## The mean nearest-neighbour distance of ScNbGe2 (Pmn2_1) and the biaxial strain in the (100) plane needed to hit the target

The question was what biaxial strain in the (100) plane brings the mean nearest-neighbour distance of ScNbGe2 (Pmn2_1) to 2.648 Å, give or take 0.001 Å. I searched for the answer with PBE in GPAW. Any run I do has to be at one of -0.75, 0, +0.75 and +1.5 %, as no other settings are possible.

The first calculation was at 0 %. It came out at 2.641 Å.

The last result was too low, and since stretching a crystal usually moves its atoms apart, +1.5 % was the sensible next setting. That run gave 2.653 Å.

Following a straight line through the last two results, I expected the target near +0.88 %. So I tried +0.75 %, the nearest setting, and got 2.648 Å.

Close enough to the target, so I stopped here.